The search concerned 12 crystals of space group P-62m. A shear modulus of 31.7 GPa, with a tolerance of 3.0 GPa, was to be found, and the candidates were calculated one at a time at the PBEsol level with VASP. For each candidate, the volume per atom was determined in earlier calculations. These values are listed in the following table.

| candidate | volume per atom (Å³) |
|---|---|
| ZrTiSi | 17.2 |
| Ta2WN3 | 11.1 |
| Sc6GaTe2 | 21.7 |
| HfTiSi | 16.7 |
| Mg2Ge | 19.8 |
| SrP | 27.5 |
| PdPtSi | 14.2 |
| Mg4AsBr5 | 28.7 |
| SrAs | 30.0 |
| NaSrP | 24.7 |
| Mg6SeS5 | 17.9 |
| SrSb | 36.0 |

In earlier results for crystals of space group P-62m, candidates with a larger volume per atom mostly showed a lower shear modulus. The search is directed accordingly.

ZrTiSi was calculated first, yielding a shear modulus of 88.2 GPa. A result above the target was obtained, so Mg4AsBr5 was selected, having a larger volume per atom of 28.7 Å³. The calculation gave 9.2 GPa. Drawing a straight line through the previous two results pointed to a volume per atom of about 25.4 Å³. Among those left, NaSrP (24.7 Å³) was closest. Its result was 30.6 GPa. The target of 31.7 GPa is thus met within the tolerance, and the search is concluded after three runs.